Determination of the strain along [100] under uniaxial stress at which AgW2 (Fmmm) attains a given Fermi velocity

The Fermi velocity of AgW2 (Fmmm) is to be brought to 4.851 ×10⁵ m/s, with a tolerance of 0.010 ×10⁵ m/s, by varying the strain along [100] under uniaxial stress. All values are obtained from PBE calculations in Elk 10.4.9. Only a limited set of settings is available for the calculations, namely -1.5, -0.75, 0, +0.75 and +1.5 %.

The first run, at 0 %, gives 4.987 ×10⁵ m/s. The value exceeds the target, but one run does not show which way to go. A further run at -0.75 % is made, and 4.919 ×10⁵ m/s is obtained. Drawing a straight line through the two most recent results places the target at about -1.50 %. The calculation is carried out at -1.5 %, the setting closest to this, giving 4.845 ×10⁵ m/s. This value is accepted, as it lies within the tolerance of the target.

All runs described above are listed below in the order in which they were carried out.

\begin{tabular}{lr}
\hline
strain (\%) & mean Fermi velocity (×10⁵ m/s) \\
\hline
0 & 4.987 \\
-0.75 & 4.919 \\
-1.5 & 4.845 \\
\hline
\end{tabular}